**Finding the pressure that gives HfB2 (P6/mmm) its target Debye temperature**

The question for HfB2 (P6/mmm) is at which pressure its Debye temperature reaches 741 K, within 1 K. We answer it with PBEsol calculations in VASP 6.6.1. We can run the calculations at 0, 2.5, 5 and 10 GPa and at no other settings.

Our first run is at 0 GPa. It comes out at 726 K. Run one was already at the end of the range, and the value was too low. That leaves one direction to go, so the next run used 2.5 GPa. Result: 733 K. A straight line through the last two runs reaches the target at about 5.4 GPa. The nearest available setting is 5 GPa, which gives 741 K. That is inside the tolerance, so the search stops here after three runs.